**Search for a given minimum direct gap among crystals that contain aluminium**

To find which of 12 crystals that contain aluminium came to a minimum direct gap of 1.80 eV, within 0.10 eV, candidates were calculated singly in VASP 6.6.1 with PBEsol. The following table lists the volume per atom of every candidate, as obtained in earlier calculations.

| candidate | volume per atom (Å³) |
|---|---|
| Al3Ga2As5 (I-4m2) | 22.8 |
| Al4GaN5 (R3m) | 10.7 |
| KAlO2 (Fd-3m) | 16.1 |
| Rb2KAlF6 (Fm-3m) | 16.2 |
| AlInS3 (C2/m) | 20.5 |
| AlAgS2 (I-42d) | 20.7 |
| Al3In2Sb5 (R3m) | 31.4 |
| AlInO3 (R3c) | 10.2 |
| AlB5N6 (P3m1) | 6.6 |
| YAl5N6 (P3m1) | 11.5 |
| Al6GaP7 (Cm) | 20.4 |
| Al2GaN3 (P-3m1) | 8.7 |

Earlier results for crystals that contain aluminium showed that those with a larger volume per atom mostly had a smaller minimum direct gap, and this guided the choice of candidates. First, Al3Ga2As5 was taken, giving a minimum direct gap of 1.10 eV. Since the value fell short of the target, the next candidate was Al6GaP7, with a smaller volume per atom of 20.4 Å³. Its result was 1.77 eV. This was the crystal sought, and the search ended after two runs.